Setting the mean nearest-neighbour distance of CoCu2SnSe4 (Fmm2) by adjusting the strain along [001] under uniaxial stress

The aim is to find the strain along [001] under uniaxial stress giving CoCu2SnSe4 (Fmm2) a mean nearest-neighbour distance of 2.428 Å, accurate to 0.001 Å. Each run is a MACE-MPA-0 calculation in MACE 0.3.16. Any answer must be taken from the settings that can actually be run, which are -3, -1.5, 0, +1.5 and +3 %.

A first calculation at -1.5 % yields 2.419 Å. As stretching a crystal usually moves its atoms apart, and the result so far is too low, 0 % is tried next. It yields 2.422 Å. Drawing a straight line through the last two results puts the target at roughly +3.0 %. We therefore run at +3 %, the closest setting available, and get 2.428 Å. This meets the target of 2.428 Å within the tolerance, so no further runs are needed.